For AlP (wurtzite), the strain along [1-100] under uniaxial stress that gives a volume per atom of 20.892 Å³ within 0.020 Å³ is determined with PBE, using the unnamed code. Runs are possible only at the following settings: 0, +1, +2 and +3 %.

A value of 21.204 Å³ results from the initial run at +3 %. Because stretching a crystal usually gives it more volume, and the value so far is too high, the search was moved to +1 %. A value of 20.991 Å³ was found. A straight-line estimate through the last two points gives about +0.1 %. The nearest available setting is 0 %, and it yields 20.885 Å³. The tolerance is met, and the search is concluded after three runs.